**Target mean nearest-neighbour distance for VAl3 (I4/mmm): search over biaxial strain in the (001) plane**

At which biaxial strain in the (001) plane does the mean nearest-neighbour distance of VAl3 (I4/mmm) come to 2.6272 Å, within 0.0040 Å? Calculations with MACE-MPA-0 in MACE are used to answer this. Runs can be performed at 0, +1, +2 and +3 %, and at no other setting.

At +2 %, the first run yields 2.6545 Å. It is known that stretching a crystal usually moves its atoms apart. As the value was too high, the search moved to 0 %, and the result was 2.6024 Å. Linear estimation from the last two runs places the target near +1.0 %. The closest available setting, +1 %, gives 2.6285 Å. This is within the tolerance, and the search was stopped after three runs.